At what pressure does the mean nearest-neighbour distance of BaAlGeH (P3m1) come to 2.1005 Å, give or take 0.0020 Å? This search answers the question with PBE+D3(BJ) calculations run in VASP 6.6.1. Runs are available at 0, 2, 4 and 8 GPa and at no other settings.

At 0 GPa, the starting point, the calculation yields 2.1470 Å. The value obtained so far is too high. Since pressure usually brings the atoms closer together, the next run uses 2 GPa, which gives 2.1306 Å. The linear estimate from the last two runs is about 5.7 GPa. The nearest setting we can use is 4 GPa, and it gives 2.1175 Å. Fitting a straight line through the last two runs, we expect the target near 6.6 GPa. The closest setting available is 8 GPa, and there the result is 2.0996 Å. That is within the tolerance, and the search stops here, after four runs in total.